At which biaxial strain in the (001) plane does the volume per atom of Ta6NbC7 (Immm) equal 11.00 Å³, within 0.02 Å³? PBEsol calculations in the unnamed plane-wave code are used to answer this. Runs are available at -1, -0.5, 0, +0.5 and +1 % and at no intermediate or further settings.

Starting at 0 %, the calculated value is 10.95 Å³.

It is known that stretching a crystal usually gives it more volume. With the current value too low, this points to +0.5 % as the next setting. The run gave 11.03 Å³.

The results for the neighbouring settings 0 % and +0.5 % enclose 11.00 Å³, but both miss it by more than the tolerance. The search therefore finds no suitable setting. The closest value is 11.03 Å³ for +0.5 %, and a straight line between the two results gives about +0.31 %.